### Pressure as a handle on the density of NbMnP2 (P-3m1)

In this exercise, the pressure is varied until the density of NbMnP2 (P-3m1) lies within 0.01 g/cm³ of 6.04 g/cm³. The density is calculated with PBE in VASP 6.6.1. Runs can only be set up at the following settings: 0, 1.5, 3 and 4.5 GPa.

We start at 4.5 GPa and obtain 6.21 g/cm³.

So far the result is too high, and it is known that pressure raises the density. The search therefore continues with 1.5 GPa and obtains 6.10 g/cm³.

The last two runs, joined by a straight line, point to about −0.1 GPa. At 0 GPa, the nearest setting available, the result is 6.04 g/cm³.

Since this is within the tolerance, no further runs are needed. In total the search took three runs.

Below, each run appears in the order it was made.

```
pressure (GPa),density (g/cm³)
4.5,6.21
1.5,6.10
0,6.04
```